**Setting pressure so that AlIr (CsCl type) has the wanted product of resistivity and mean free path**

We look for the pressure that brings the product of resistivity and mean free path of AlIr (CsCl type) to 22.739 ×10⁻¹⁶ Ω m², within 0.006 ×10⁻¹⁶ Ω m², calculating each setting with PBE in GPAW 26.7.0. We can only run the calculations at 0, 2, 4, 6 and 8 GPa.

At 0 GPa, the first result is 22.615 ×10⁻¹⁶ Ω m². The value from the first run, made at the extreme setting, is too low. With only one direction left, we take 2 GPa next. The result is 22.657 ×10⁻¹⁶ Ω m².

A straight line through the last two runs reaches the target at about 5.9 GPa. The nearest available setting is 6 GPa, which gives 22.707 ×10⁻¹⁶ Ω m². The linear estimate from the last two runs puts the target near 8.6 GPa. We run at 8 GPa, the closest setting available, and get 22.739 ×10⁻¹⁶ Ω m². That is within the tolerance, and the search ends after four runs.